## Finding the strain along a shortest lattice vector under uniaxial stress that gives GaIn2Se2S (single layer) a chosen mean nearest-neighbour distance

What strain along a shortest lattice vector under uniaxial stress gives GaIn2Se2S (single layer) a mean nearest-neighbour distance of 2.5073 Å, within 0.0005 Å? PBEsol calculations in VASP provide the answer. The choice is limited to -1.5, -0.75, 0, +0.75 and +1.5 %, since runs are possible only there.

Starting at 0 %, the value is 2.5129 Å. So far the result is too high, and stretching a crystal usually moves its atoms apart. The search therefore continues with -1.5 %, giving 2.5076 Å. That lies close enough to the target of 2.5073 Å, and the search stops here.